Which biaxial strain in the (001) plane gives ZrHf2TiN4 (Cm) a volume per atom of 11.25 Å³, allowing 0.04 Å³? The answer comes from calculations with LDA, run in VASP 6.6.1. Runs can only be done at -3, -1.5, 0, +1.5 and +3 %. Nothing in between is available.

The first run, at -1.5 %, gives 10.59 Å³.

The value so far is too low. Since stretching a crystal usually gives it more volume, the next run moves to +1.5 %, which gives 11.02 Å³.

A straight line through the last two runs reaches the target at about +3.1 %. The nearest available setting is +3 %, which gives 11.24 Å³.

This lies within the tolerance, and the search ends.